Finding the share of In replaced by Zn that gives MgIn (Amm2) a target density of states near the Fermi level

We look for the share of In replaced by Zn at which MgIn (Amm2) has a density of states near the Fermi level of 0.316 states/eV per atom, within 0.006 states/eV per atom, and run r2SCAN calculations in the unnamed plane-wave code to find it. A run is possible at 0, 33.3, 50, 83.3 and 100 %, and at no setting in between or beyond.

We start at 0 % and obtain 0.407 states/eV per atom.

A value that is too high at the outermost setting leaves only one direction open. The search therefore tries 33.3 % next and obtains 0.361 states/eV per atom.

A linear estimate from the last two runs puts the target near 66 %. We run at 50 %, the closest setting available, and obtain 0.331 states/eV per atom.

The last step goes the right way but not far enough, so the next run moves on to 83.3 %. It gives 0.299 states/eV per atom.

Between 50 % and 83.3 % the result passes the target of 0.316 states/eV per atom, but both values stay outside the tolerance and no further setting is available. The best result is 0.331 states/eV per atom, at 50 %. A straight line through the two results reaches the target at about 66 %.